### Finding a wanted Debye temperature among crystals that contain phosphorus

The task is to find, among 11 crystals that contain phosphorus, a crystal with a Debye temperature of 345 K, within 20 K. Each candidate is calculated in turn with PBE+D3(BJ) in GPAW.

Earlier work has given us the mean nearest-neighbour distance for all candidates, shown in the following table.

| candidate | structure | mean nearest-neighbour distance (Å) |
|---|---|---|
| Al3AsP2 | I-4m2 | 2.3836 |
| Al2GaAs2P | I-4m2 | 2.4171 |
| AlP | zinc blende | 2.3629 |
| In3AsP2 | I-4m2 | 2.5678 |
| Ga4AsP3 | P-43m | 2.3922 |
| Ga3As2P | P3m1 | 2.4207 |
| InP | zinc blende | 2.5487 |
| Al2AsP | R3m | 2.3872 |
| LiBeP | P4/nmm | 2.3028 |
| GaB3P4 | P-43m | 2.0450 |
| Ga2AsP | P-4m2 | 2.4082 |

For crystals that contain phosphorus, earlier results suggest a simple guide: a larger mean nearest-neighbour distance usually comes with a lower Debye temperature.

Our first calculation is for In3AsP2, and it gives a Debye temperature of 271 K. With the result below the target, the next choice is InP, which has a smaller mean nearest-neighbour distance of 2.5487 Å. Its result is 292 K. That is too low, so the next candidate should have a smaller mean nearest-neighbour distance: Ga3As2P, with 2.4207 Å. It gives 355 K. That meets the target of 345 K, and this crystal is the one we were after.